## Setting the volume per atom of AlB2N3 (Cmc2_1) by means of biaxial strain in the (010) plane

The target is a volume per atom of 7.05 Å³ for AlB2N3 (Cmc2_1), with a tolerance of 0.02 Å³. The setting varied is the biaxial strain in the (010) plane. Each run uses r2SCAN in VASP. Calculations are available only at -1.6, -0.8, 0, +0.8 and +1.6 %.

Run 1 is at 0 % and gives 7.23 Å³. A result that is too high calls for a change of setting. The change is chosen because stretching a crystal usually gives it more volume. -0.8 % is taken next. It yields 7.14 Å³. A linear estimate gives about -1.60 %. The run is made at -1.6 %, as close as the settings allow. The result is 7.06 Å³. The tolerance is met. The search took three runs in total.